To find the thickness of a film with (001) faces that gives LiAlO2 (P4_12_12) a mean nearest-neighbour distance of 1.775 Å (within 0.002 Å), I ran UPET with PET-OMat-S at several settings. Keep in mind that the settings are limited to 4.7, 6.3, 7.9 and 9.4 Å.

I started at 4.7 Å. That gave 1.740 Å. My first run was at an end of the range. The value came out too low. That leaves settings on one side only, so I moved to 7.9 Å. It gives 1.767 Å.

The last step moved toward the target without reaching it. A run further along, at 9.4 Å, gave 1.776 Å. This lies within the tolerance of the target. The search took three runs.